Using the unnamed code and r2SCAN+rVV10, the maximum atomic spin moment of 13 crystals of three elements is calculated one candidate at a time until a value of 0.84 μB within 0.10 μB is found. Structural relaxation had been carried out separately, with PBE, prior to these calculations. The density of states near the Fermi level of each candidate is known from earlier calculations and is listed below.

| candidate | structure | DOS within 0.2 eV of the Fermi level (states/eV per atom) |
|---|---|---|
| Fe4Co3Pt | P4/mmm | 0.69 |
| Co2PdPt | Pmmm | 0.81 |
| Mn3RuN | C2 | 0.81 |
| Co3RuSi4 | R3 | 0.41 |
| Al2CoRh | P4/mmm | 0.27 |
| Co2CuGe2 | Pmma | 0.41 |
| Ru4SiGe | P-6m2 | 0.87 |
| BaVS3 | P6_3/mmc | 0.47 |
| Fe4Co3Ni | P4/mmm | 0.72 |
| Fe3RuN | C2 | 0.72 |
| Fe2CoNi | Cm | 0.68 |
| ScTaCo2 | P4/mmm | 0.52 |
| FeCoNi | P3m1 | 0.95 |

The choice is guided by earlier results for crystals of three elements, in which a higher density of states near the Fermi level mostly came with a larger maximum atomic spin moment.

The first candidate is Ru4SiGe, with a calculated maximum atomic spin moment of 1.06 μB.

With the result too high, Co2PdPt is calculated next, as its density of states near the Fermi level of 0.81 states/eV per atom is lower. The value obtained is 2.21 μB.

For Co2PdPt, the result departs from the target, against the expected tendency. This shows that more than the density of states near the Fermi level is involved. The search proceeds. As the last value lies above the target, ScTaCo2, with a lower density of states near the Fermi level of 0.52 states/eV per atom, follows. It yields 1.40 μB.

By linear estimate, the target corresponds to a density of states near the Fermi level of about 0.32 states/eV per atom. The next candidate is therefore Al2CoRh, whose density of states near the Fermi level is 0.27 states/eV per atom. It gives 0.65 μB.

As the last value lies below the target, Co2CuGe2, with a higher density of states near the Fermi level of 0.41 states/eV per atom, follows. It yields 0.83 μB.

The crystal sought is thereby found, and no further candidates are examined.